The task: among 9 crystals of space group P2/m, find one with a shear modulus of 85.1 GPa, within 3.0 GPa. Each candidate takes a PET-OMat-S calculation in UPET, run one after another. Earlier calculations give the formation energy of each candidate:

| candidate | formation energy (eV/atom) |
|---|---|
| Fe7Co5Ni2 | −0.02 |
| Y6ScInN8 | −1.54 |
| BaMgCd4Sb4 | −0.30 |
| FeCo2Ni | −0.01 |
| ScAlIn2N4 | −0.55 |
| Y2Fe3Ru3Si4 | −0.61 |
| Zr6CN5 | −1.69 |
| Zr2TiN3 | −1.76 |
| CoNiMo2Si8 | −0.21 |

Earlier results show a rule for crystals of space group P2/m: if the formation energy is higher, the shear modulus is mostly lower. The choice follows this rule.

We start with BaMgCd4Sb4. Its shear modulus comes out as 10.7 GPa. Too low. We pick a crystal with a lower formation energy, Zr6CN5 (−1.69 eV/atom), and get 138.0 GPa. To come down, we choose Y2Fe3Ru3Si4, whose formation energy is higher, at −0.61 eV/atom. Its result is 83.4 GPa. This is the crystal we were looking for.